I looked for one of 13 crystals that contain nitrogen with a Debye temperature of 380.3 K within 10.0 K, calculating the candidates one by one with SevenNet-0 in SevenNet 0.13.0.

For guidance, the table below gives the known mean atomic mass of each candidate.

```
candidate     structure  mean atomic mass (u)
Ge2SnN4             R3m                  45.7
WN              WC type                  98.9
Mg4Si2GeSnN8         P1                  28.5
Y4AlN5           I4/mmm                  45.3
ZrHfMo2N4          Pmm2                  64.7
HfTi2N3           P-3m1                  52.7
GeSnN2           P2_1/c                  54.8
Hf3Nb3CrN7           Cm                  68.9
NbW2CN2            P3m1                  83.4
Hf2TiCN2          P-3m1                  74.1
TiTaCN            P-6m2                  63.7
Hf2SeN2           P-3m1                  92.8
HfVN2              Pmmm                  64.4
```

I chose candidates with one trend in mind: in earlier results for crystals that contain nitrogen, those with a higher mean atomic mass tend to have a lower Debye temperature.

The first candidate was Y4AlN5, with a Debye temperature of 574.4 K. Too high, so I moved to a crystal with a higher mean atomic mass, namely Hf2TiCN2 (74.1 u), which gave 509.9 K. Since the result is above the target, I picked WN, whose mean atomic mass is higher, at 98.9 u. It came out at 379.5 K. So this is the crystal in question, and the search ended after three runs.